Effect of biaxial strain in the (010) plane on the strain normal to the plane of TiVSi4 (Amm2)

This section determines, by PET-OMat-S calculations in UPET 0.3.1, the biaxial strain in the (010) plane for which the strain normal to the plane of TiVSi4 (Amm2) is 2.207 %, within 0.200 %. Runs are restricted to the settings -2.4, -1.2, +1.2 and +2.4 %.

The first run, at +1.2 %, gives −1.101 %. At this stage the result was too low. It is known that a crystal that is stretched in a plane usually gets thinner across it. Accordingly, the search moved to −2.4 %, where the calculated value was 2.194 %. As this is within the tolerance of the target value, no further runs were made. The search required two runs.